**Matching a set minimum direct gap within crystals of space group I4/mmm**

We look among 12 crystals of space group I4/mmm for one whose minimum direct gap is 0.7 eV, to within 0.1 eV. Each candidate is calculated separately with LDA in GPAW 26.7.0. All structures were first relaxed with r2SCAN. The calculations here then started from them. The table lists the known mean atomic mass of each candidate.

| candidate | mean atomic mass (u) |
|---|---|
| Ta2O5 | 63 |
| Cs2SiCl2F4 | 49 |
| Sr2HgN2 | 81 |
| Bi2SeO2 | 106 |
| SrC2 | 37 |
| Ba3PtO4 | 84 |
| MgC2 | 16 |
| Zr2TiO6 | 36 |
| Cs2PdI6 | 126 |
| BaO2 | 56 |
| Sr2ZnN2 | 54 |
| Sr2TiO4 | 41 |

Earlier results for crystals of space group I4/mmm show that those with a higher mean atomic mass mostly have a smaller minimum direct gap. That guides the choice here.

Sr2TiO4 first. Its minimum direct gap is 2.1 eV.

Too high. So next a crystal with a higher mean atomic mass: Sr2HgN2, whose mean atomic mass is 81 u. It gives 0.9 eV.

Linear estimate from the last two results: a mean atomic mass of about 88 u. The closest remaining candidate is Ba3PtO4 (84 u). Result: 1.7 eV.

Ba3PtO4 went the wrong way, against the rule of thumb. The mean atomic mass does not decide everything. We continue. Since that is too high, we pick a crystal with a higher mean atomic mass, namely Bi2SeO2 at 106 u. It gives 1.3 eV.

Since that is too high, we pick a crystal with a higher mean atomic mass, namely Cs2PdI6 at 126 u. It gives 0.7 eV.

That matches the target of 0.7 eV, so this crystal is the one, found after five runs.